# Finding the biaxial strain in the (010) plane that gives TiTa (Cmmm) the wanted density

The goal is a density of 11.15 g/cm³, within 0.01 g/cm³, for TiTa (Cmmm). The setting to adjust is the biaxial strain in the (010) plane, and each run uses PBEsol in the unnamed plane-wave code. For this exercise, the available settings are limited to -1, -0.5, 0, +0.5 and +1 %.

We start at +0.5 % and obtain 11.11 g/cm³. So far the result is too low, and it is known that stretching a crystal usually lowers its density. The search therefore continues with -0.5 % and obtains 11.20 g/cm³. Drawing a straight line through the last two results gives an estimate of about +0.06 %. We run at 0 %, the nearest available setting, and get 11.15 g/cm³. Since this is within the tolerance, no further runs are needed. In total the search took three runs.